# Locating the biaxial strain in its plane at which MoO2 (single layer) attains a target electron affinity

At what biaxial strain in its plane does MoO2 (single layer) attain an electron affinity of 6.065 eV, to within 0.030 eV? Calculations with HSE06 in VASP are used to answer this. Prior to these calculations, all structures were relaxed with PBEsol. Calculations are available only at the following settings: 0, +1, +2 and +4 %.

The initial setting is 0 %. This gives 5.749 eV. The initial calculation was made at an extreme setting and produced a value below the target. This leaves only settings on one side, and the search proceeds to +2 %, for which the result is 6.055 eV. The result lies within the tolerance, so the search is concluded.